The aim of this series is to determine at which pressure the lattice parameter a of TaNbAl6 (C2/m) reaches 9.23 Å, within 0.01 Å. Calculations with LDA in SIESTA are used to answer this. Runs are possible at 0, 2, 4 and 8 GPa and at no other settings.

The initial run was made at 0 GPa and produced 9.27 Å. It is established that pressure usually shortens the lattice parameters. Given that the value so far is too high, the next setting to examine is 2 GPa, and its result is 9.22 Å. This value agrees with the target of 9.23 Å within the tolerance, and the search ends here. An interpolation between the runs indicates that a value of exactly 9.23 Å corresponds to roughly 1.60 GPa.